The task is to find which of 9 crystals that contain vanadium has a density of states near the Fermi level of 0.30 states/eV per atom, within 0.02 states/eV per atom. The density of states near the Fermi level is calculated with revTPSS in VASP, one candidate at a time. The crystal structures had been relaxed beforehand with another method, PBE. Before any calculation, we have the mean atomic mass of each candidate, as listed below.

```
candidate          structure  mean atomic mass (u)
VMoO5                   I4mm                    32
VBiN2F2                 Cmmm                    54
VTlSnC                  P3m1                    97
VCoNiSi6                I4mm                    37
TiVSi4                  Amm2                    35
Zr2VPd3Si3              Amm2                    71
VWSi                    I4mm                    88
VInSnC                  P3m1                    74
SrVO3       cubic perovskite                    37
```

Within crystals that contain vanadium, earlier results show a higher mean atomic mass mostly paired with a higher density of states near the Fermi level, and this is what guides the choice here. First we calculate SrVO3, which gives 0.33 states/eV per atom. The result lies above the target. We therefore turn to a crystal with a lower mean atomic mass, namely VMoO5 (32 u), and obtain 0.30 states/eV per atom. This crystal satisfies the search, which ends here after two runs.